I looked for a crystal among 9 crystals of space group P4/mmm whose longitudinal speed of sound is 7.269 km/s to within 0.100 km/s, computing one at a time with PBE in Quantum ESPRESSO 7.5.

The table gives the mean atomic mass, known beforehand for all candidates.

| candidate | mean atomic mass (u) |
|---|---|
| TaRuC2 | 76.51 |
| CuAu | 130.26 |
| CaMgS2 | 32.13 |
| Sr2TeSe | 95.45 |
| BaSrSO | 68.25 |
| ZrTiN2 | 41.78 |
| HfTiCN | 63.09 |
| ZrHfPb2O6 | 78.01 |
| ScInN2 | 46.95 |

Going by past results for crystals of space group P4/mmm, those with a higher mean atomic mass mostly show a lower longitudinal speed of sound, and the candidate is chosen accordingly. The first candidate is ZrTiN2, with a longitudinal speed of sound of 8.679 km/s. Above the target. A higher mean atomic mass is tried with BaSrSO (68.25 u), which gives 4.719 km/s. Linear estimate: the target sits at a mean atomic mass near 51.20 u. Of the remaining candidates, ScInN2 (46.95 u) is closest, giving 7.182 km/s. So this one matches 7.269 km/s, and the search ends here.